This workflow looks for the strain along [0001] under uniaxial stress that brings the minimum direct gap of Si (P6_3/mmc) to 1.04 eV, with a tolerance of 0.01 eV. The calculations use PBEsol in Elk. Before these calculations, the structures had been relaxed with a different method, r2SCAN. The set of settings for which runs can be carried out is fixed to 0, +0.8, +1.6 and +2.4 %.

A first run is made at +1.6 %. It gives 1.11 eV. The value is too high. Since one run alone does not tell which direction lowers it, a second run follows at +0.8 %, giving 1.04 eV. The search is complete after two runs, because this value is within the tolerance.